**Crystals of two elements screened by bulk modulus**

The question was which of 10 crystals of two elements had a bulk modulus of 42.7 GPa, within 8.0 GPa. It was answered by PET-OMat-S calculations in UPET, one candidate after another. Values of the volume per atom were available from earlier calculations for all candidates. They are collected in the table below.

```
candidate           volume per atom (Å³)
Nb3W4 (Cm)                        16.959
CoCu3 (Pmm2)                      11.578
Rh5Ru (C2/m)                      13.990
TlBr (rock salt)                  38.823
TaIr3 (Cu3Au type)                15.108
Ni3Ge2 (P-6m2)                    13.164
ZnTe (P6_422)                     26.564
Zn4Ni (Im-3m)                     17.016
MnRh (CsCl type)                  13.902
CeS (rock salt)                   23.082
```

Among crystals of two elements, a larger volume per atom mostly went with a lower bulk modulus in earlier results, and the search made use of this. Nb3W4 was taken as the first candidate. Its bulk modulus was 238.0 GPa. The result was above the target, and the next candidate was chosen with a larger volume per atom. This was ZnTe (26.564 Å³), which gave 46.7 GPa. The value was within the tolerance, so this crystal was taken as the result of the search.